## Pressure as a means to set the mean nearest-neighbour distance of NaInSe2 (R-3m)

At which pressure does the mean nearest-neighbour distance of NaInSe2 (R-3m) come to 2.7867 Å, within 0.0030 Å? This is answered with LDA in SIESTA. The calculations cover only the settings 0, 1, 2 and 4 GPa.

The search starts at 0 GPa. This gives 2.8037 Å.

So far the value is too high. It is known that pressure usually brings the atoms closer together. The search therefore moves to 2 GPa, which gives 2.7739 Å.

A straight line through the last two runs reaches the target at about 1.1 GPa. The nearest setting available is 1 GPa. It gives 2.7880 Å.

This is within the tolerance. The search ends here.